The task is to find which of 10 crystals of three elements has a maximum zone-centre phonon frequency without LO shift of 574 cm⁻¹, within 30 cm⁻¹. The maximum zone-centre phonon frequency without LO shift is calculated for one candidate at a time with PBEsol in GPAW 26.7.0.

Values of mean nearest-neighbour distance for each candidate, from earlier calculations, are listed below.

```
candidate     structure  mean nearest-neighbour distance (Å)
AlOs2Mo         Heusler                                2.638
Mg3ZnO4            Cmmm                                2.104
LuTaO4               Pc                                1.958
CrIn2O6           P-31m                                1.912
CsKSe      half-Heusler                                3.466
TiSnS4              I-4                                2.289
InAuTe2            P3m1                                2.744
AgAsO3              R3m                                1.818
K2GeF6            Fm-3m                                2.062
Zn3CdO4            Amm2                                1.979
```

Among crystals of three elements, a larger mean nearest-neighbour distance has mostly been found together with a lower maximum zone-centre phonon frequency without LO shift in earlier results. This trend is used to select candidates.

First run: TiSnS4, with a maximum zone-centre phonon frequency without LO shift of 422 cm⁻¹. Too low. Moving to a smaller mean nearest-neighbour distance, the next run is Zn3CdO4 (mean nearest-neighbour distance 1.979 Å), with a result of 572 cm⁻¹. With 572 cm⁻¹, Zn3CdO4 meets the target. No further candidates are calculated.